Among 8 crystals that contain silicon, which one has a band gap of 1.446 eV, within 0.200 eV? MVS calculations in VASP 6.6.1 are run for one candidate at a time. Before these calculations, all structures had been relaxed with r2SCAN. The mean atomic mass of each candidate is already known:

```
candidate,structure,mean atomic mass (u)
SiSn5N8,Pm,52.41
NiSiGe,P4/nmm,53.14
Si2GeO6,C2,24.98
SnSiO4,F-43m,35.13
WSiO4,I4_1md,45.99
NiSiGe,P4/mmm,53.14
Si5SnN8,Pm,26.51
TiSi3C4,Amm2,22.52
```

For crystals that contain silicon, earlier results indicate that the band gap is mostly smaller where the mean atomic mass is higher. The search uses this to decide which candidate to try.

1. First candidate: Si5SnN8, with 4.098 eV.
2. Too high. Next is a crystal with a higher mean atomic mass, WSiO4 at 45.99 u. Result: 1.389 eV.

This crystal meets the target. Done.